**Pressure as a means to set the maximum atomic spin moment of MnS (NiAs type)**

The aim here is to find the pressure that gives MnS (NiAs type) a maximum atomic spin moment of 2.908 μB, within 0.050 μB. All runs use PBE, in VASP 6.6.1. The calculations cover only the settings 0, 3, 6 and 9 GPa.

The first run, at 6 GPa, gives 3.387 μB. This is too high. One run does not show which way to go. So a second run is made at 3 GPa. It gives 3.742 μB. A straight line through the last two points crosses the target at about 10.0 GPa. The run at 9 GPa, the nearest setting, gives 2.908 μB. This lies close enough to the target of 2.908 μB. The search stops after three runs.